At which biaxial strain in the (100) plane does the effective electron mass of Li2AsPS6 (Cm) reach 1.950 mₑ, within 0.010 mₑ? Calculations with PBE in GPAW answer this. Before these calculations, the structures were relaxed with r2SCAN. Calculations can be done at 0, +1, +2 and +3 % and at no other setting.

The first value, obtained at 0 %, is 2.186 mₑ. A value that is too high at the outermost setting leaves a single direction open. The search therefore continues with +2 % and obtains 2.020 mₑ. A linear estimate from the last two runs puts the target at about +2.8 %. The nearest available setting, +3 %, gives 1.946 mₑ. The result lies close enough to 1.950 mₑ, so the search stops after three runs.

The runs discussed so far appear in the table below, in chronological order.

```
strain (%)  electron mass (mₑ)
0                        2.186
2                        2.020
3                        1.946
```